The mean nearest-neighbour distance of GaB3P4 (P-43m) as a function of share of P replaced by Sb

To determine the share of P replaced by Sb that gives GaB3P4 (P-43m) a mean nearest-neighbour distance of 2.17 Å (within 0.02 Å), I performed calculations with MACE-MPA-0 in MACE 0.3.16. Calculations are available only at the following settings: 0, 25, 75 and 100 %.

At 100 %, the starting point, the result is 2.36 Å. I began at one end of the range of settings, and the result there was too high. All remaining candidates lie on the opposite side, so the second run uses 25 %. It gives 2.08 Å. The results at 25 % and 100 % fall on either side of the target. A run at 75 %, between them, gives 2.17 Å. With this result inside the tolerance, no further runs are needed. The search took three runs.